**Finding a target minimum direct gap among crystals that contain tin**

Question: which of 9 crystals that contain tin reaches a minimum direct gap of 3.9 eV, within 0.1 eV? Candidates are taken one by one and calculated with r2SCAN+D3(BJ) in GPAW 26.7.0. The crystal structures were relaxed beforehand with PBEsol, a different method from the one used for these values.

Below, the candidates are listed with their known mean atomic masses.

| candidate | structure | mean atomic mass (u) |
|---|---|---|
| ZnCdSn2O6 | R3 | 51.12 |
| SnSiO4 | P6_3 | 35.13 |
| RbLaSn2O6 | P4/mmm | 55.78 |
| SiGeSn2 | R3m | 84.53 |
| MgSnSeS | R3m | 63.51 |
| Sr2SnO4 | I4/mmm | 51.14 |
| Si2Sn | P3m1 | 58.29 |
| Li2ZnSnS4 | I-42m | 40.78 |
| Cu2ZnSnS4 | I-42m | 54.93 |

To choose among the candidates, we use what earlier results show for crystals that contain tin: a higher mean atomic mass mostly comes with a smaller minimum direct gap.

First calculated: MgSnSeS, giving 1.0 eV. Since the value lies below the target, we take SnSiO4, whose mean atomic mass is lower at 35.13 u. Its result is 3.8 eV. That matches the target 3.9 eV within the tolerance, and the search ends after two runs.